We ask what strain along [0001] under uniaxial stress brings the density of LiNbO2 (P6_3/mmc) to 5.93 g/cm³, allowing a deviation of 0.01 g/cm³. The answer is sought through calculations with PBEsol in Quantum ESPRESSO. Runs are possible at no settings other than -3.6, -2.4, -1.2 and 0 %, so the question can be answered only to within the spacing of this set.

At -3.6 %, the starting point, the result is 6.01 g/cm³. It is known that stretching a crystal usually lowers its density. With the current value too high, this fixes the side on which the search must continue, and the run with -1.2 % returned 5.89 g/cm³. Drawing a straight line through the last two points, one expects the target near -2.0 %. The run at -2.4 %, the nearest setting to this, yields 5.95 g/cm³. With -2.4 % and -1.2 % adjacent among the available settings and their results lying on opposite sides of 5.93 g/cm³, no setting remains that could satisfy the tolerance. The nearest result, 5.95 g/cm³, comes from -2.4 %. A linear estimate between the two suggests that the target would be met at about -2.0 %.

Taken together, the runs form the sequence set out in the following table.

```
strain (%)	density (g/cm³)
-3.6	6.01
-1.2	5.89
-2.4	5.95
```